This entry searches 9 crystals of four elements for a band gap of 3.5 eV within 0.1 eV. Each candidate is calculated in turn with PW91 in GPAW. The crystal structures were relaxed beforehand with PBE.

The candidates and their mean atomic masses, known in advance:

| candidate | mean atomic mass (u) |
|---|---|
| ZrTiNi2O6 (R3) | 35 |
| KLiNb2O6 (R3) | 33 |
| Mn2CoAuP2 (Pmn2_1) | 71 |
| Pd2Te2SeS (Pm) | 97 |
| Na2SbH2Cl (Pm) | 34 |
| Al3GaIn2N6 (P1) | 39 |
| AlGaPN (Pmm2) | 35 |
| NaMgVO4 (Cmcm) | 23 |
| Ni3PtSi3Ge (Pm) | 66 |

Within crystals of four elements, earlier data link a higher mean atomic mass with a smaller band gap in most cases. This guides the choice, and the rule is not applied beyond crystals of four elements.

The first candidate is Na2SbH2Cl, with a band gap of 0.6 eV.

The next candidate, NaMgVO4, has a lower mean atomic mass of 23 u and gives 3.5 eV.

With this result the crystal meets the target of 3.5 eV, after two runs in all.